We want a mean nearest-neighbour distance of 2.031 Å for AlFeBi2O6 (P4/mmm), within 0.001 Å. The setting to change is the pressure. All runs are PBEsol calculations in the unnamed code. We can only run the calculation at 0, 1.5, 3, 4.5 and 6 GPa. No other settings are available.

We begin with 3 GPa and obtain 2.026 Å. So far the result is too low. Because pressure usually brings the atoms closer together, the next setting is 0 GPa. It gives 2.036 Å. A linear estimate puts the target at about 1.5 GPa. We choose the nearest setting, 1.5 GPa. The run gives 2.031 Å. It is within the tolerance. So three runs were enough to reach the target.